At what biaxial strain in the (0001) plane does KZn2BCl2O3 (R32) reach a strain normal to the plane of −2.1 %, within 0.2 %? Calculations with PET-OMat-S in UPET 0.3.1 can answer that, as follows. Runs can be set up at -1.6, -0.8, +0.8 and +1.6 %, but not at any setting other than these.

At −0.8 % the result is 1.2 %. The value so far is too high. Since a crystal that is stretched in a plane usually gets thinner across it, the next setting to try is +1.6 %, which gives −2.1 %. That falls within the tolerance around the target, which ends the search.